Searching films with (0001) faces for a given surface energy

Which of 10 films with (0001) faces has a surface energy of 0.367 J/m², within 0.060 J/m²? I calculate the surface energy with PBE in GPAW, one candidate at a time. The table below lists the mean nearest-neighbour distance of each candidate, taken from earlier calculations.

```
candidate,crystal structure,film,mean nearest-neighbour distance (Å)
PdPt3Bi8(0001),R-3,7.8 Å,2.774
Te(0001),P3_221,10.0 Å,2.807
TaGe2(0001),P6_222,13.6 Å,2.627
Cd(0001),hcp,7.9 Å,3.020
Pd2Rh(0001),CdI2 type,13.5 Å,2.734
Ge3N4(0001),P6_3/m,7.8 Å,1.825
SiO2(0001),P3_221,7.4 Å,1.601
Mg3Au(0001),P6_3/mmc,8.5 Å,2.787
NbGe2(0001),P6_222,11.4 Å,2.636
GaRu3(0001),P6_3/mmc,8.7 Å,2.623
```

For films with (0001) faces, a larger mean nearest-neighbour distance has mostly gone with a lower surface energy in earlier results, and this guides my choice. The first candidate is Cd(0001), and its surface energy comes out as 0.201 J/m². The result is below the target. I therefore choose Te(0001), with a smaller mean nearest-neighbour distance of 2.807 Å, and get 0.327 J/m². With this result I have found the crystal I was looking for.